Determination of the share of Br replaced by I that yields a prescribed lattice parameter a in MgSnBr6 (single layer)

Calculations with PET-OMat-S in UPET are used to find the share of Br replaced by I for which MgSnBr6 (single layer) attains a lattice parameter a of 6.81 Å, to within 0.03 Å. The settings considered here are restricted to 0, 16.7, 66.7, 83.3 and 100 %.

Starting at 66.7 %, the calculation gives 7.20 Å.

The value is too high. To determine which way the setting should be changed, a further run is performed at 16.7 %, which gives 6.92 Å.

Since the target was approached but not reached, the setting is moved further, to 0 %, resulting in 6.83 Å.

The result is therefore sufficiently close to the target of 6.81 Å, and no further runs were needed.

A complete list of the runs, arranged chronologically, is given in the following table.

```
share replaced (%)	a (Å)
66.7	7.20
16.7	6.92
0	6.83
```